For Ca3ZnF8 (Cmmm), the biaxial strain in the (100) plane is to be found at which the mean nearest-neighbour distance comes to 2.093 Å ± 0.002 Å. Each setting is calculated with PBEsol in GPAW. We can perform runs at -3.6, -2.4, -1.2 and 0 %, but at no other settings.

At 0 %, the starting point, the calculation gives 2.125 Å. Because stretching a crystal usually moves its atoms apart, a result that is too high tells us which side to search next. The protocol takes −2.4 % and obtains 2.105 Å. Assuming a straight-line dependence through the last two runs, the target would be met at about −3.8 %. At −3.6 %, the nearest available setting, the result is 2.092 Å. The result lies close enough to the target of 2.093 Å, and the search stops after three runs.

The following table gathers the runs described so far, listed in the sequence in which they were performed.

| strain (%) | mean nearest-neighbour distance (Å) |
|---|---|
| 0 | 2.125 |
| −2.4 | 2.105 |
| −3.6 | 2.092 |